At which biaxial strain in the (100) plane does the band gap of AlGaAsP (Pmm2) reach 1.060 eV, within 0.010 eV? We answer this with PBEsol calculations in Quantum ESPRESSO. The setting can take the values 0, +0.75, +1.5 and +2.25 %, and runs at intermediate settings are not possible.

Starting from 0 %, the calculation returns 1.120 eV. Run one was made at the edge of the available settings. Its value was too high, which leaves settings on one side only. Setting +0.75 % comes next and gives 1.064 eV. With this, the target is met and the search is complete.